## Target density among crystals of space group Pmmm that contain gold

The aim is to find which of 10 crystals of space group Pmmm that contain gold has a density of 11.70 g/cm³, within 0.10 g/cm³. The density is calculated with PBE in SIESTA, one candidate at a time. The table lists the known mean atomic mass of every candidate.

| candidate | mean atomic mass (u) |
|---|---|
| Zn4Ag2AuPt | 109 |
| FeNiAuPt | 127 |
| BaLaAu10 | 187 |
| Fe2CoAu | 92 |
| AgAu7 | 186 |
| InNiAu2 | 142 |
| Fe4Co2AgAu | 81 |
| Zn4Cu2AuPt | 98 |
| InAu2Pd | 154 |
| Zn4AuPd2Pt | 108 |

The choice is guided by earlier results for crystals of space group Pmmm that contain gold: where the mean atomic mass is higher, the density is mostly higher as well.

We start with Fe2CoAu, which gives 11.32 g/cm³.

Too low, so we move to a higher mean atomic mass: Zn4AuPd2Pt, with 108 u, gives 12.12 g/cm³.

A straight line through the last two results puts the target at a mean atomic mass of about 100 u. Of those left, Zn4Cu2AuPt comes nearest (98 u) and gives 11.42 g/cm³.

Search outcome: none found. The rule guiding the search, together with the values obtained so far, points to a mean atomic mass from 98 u to 108 u. None of the remaining candidates lies in this interval. The nearest value, 11.42 g/cm³, was obtained for Zn4Cu2AuPt.